The question is which biaxial strain in the (100) plane brings the density of Si2GeO6 (C2) to 3.06 g/cm³ within 0.01 g/cm³. It is answered by runs with rigid-ion Morse in LAMMPS 22 Jul 2025. The available settings are limited to -0.8, 0, +0.8 and +1.6 %.

The search begins at 0 %, which gives 3.02 g/cm³. So far the value is too low. It is known that stretching a crystal usually lowers its density. This points to −0.8 % as the next setting. The result is 3.06 g/cm³. This meets the target of 3.06 g/cm³. The search took two runs.